Which of 10 crystals that contain cadmium has a band gap of 1.00 eV, within 0.08 eV? The band gap is calculated with rVV10 in VASP 6.6.1, one candidate at a time. Geometries come from an earlier relaxation with r2SCAN.

Each candidate's mean atomic mass is known in advance and listed below.

\begin{tabular}{lr}
\hline
candidate & mean atomic mass (u) \\
\hline
Cd2Ge2I3N3 (R3) & 79.28 \\
CdTe (zinc blende) & 120.00 \\
Mg2ZnCdS4 (Cm) & 44.33 \\
Cd4As2Se (P-6m2) & 96.92 \\
Zn3CdSe2S2 (R3m) & 66.33 \\
Cd2Ge2N3Cl3 (R3) & 51.85 \\
CdF2 (fluorite) & 50.14 \\
CdPbSeS (P3m1) & 107.66 \\
Mg2ZnCdTe4 (Cm) & 92.10 \\
TiCdN2 (P3m1) & 47.07 \\
\hline
\end{tabular}

Guiding the choice is a trend from earlier results for crystals that contain cadmium: those with a higher mean atomic mass mostly have a smaller band gap.

A first calculation, for Cd4As2Se, returns 0.00 eV. Too low. Turning to a lower mean atomic mass, the next candidate is Zn3CdSe2S2 (66.33 u), which gives 1.03 eV. With a result matching 1.00 eV, this crystal is the one looked for. It took two runs.